### ReSb4 (P-1): setting the strain normal to the plane by biaxial strain in the (100) plane

This entry tracks a search over biaxial strain in the (100) plane for ReSb4 (P-1). The target is a strain normal to the plane of -0.64 % within 0.06 %, and each run uses PBEsol in VASP 6.6.1. Runs can be done at -1, -0.5, +0.5 and +1 % only.

First run at +0.5 %: -0.31 %. Current result is too high, and a crystal that is stretched in a plane usually gets thinner across it. That points to +1 %, which comes out at -0.61 %. Close enough to -0.64 %. Done after two runs.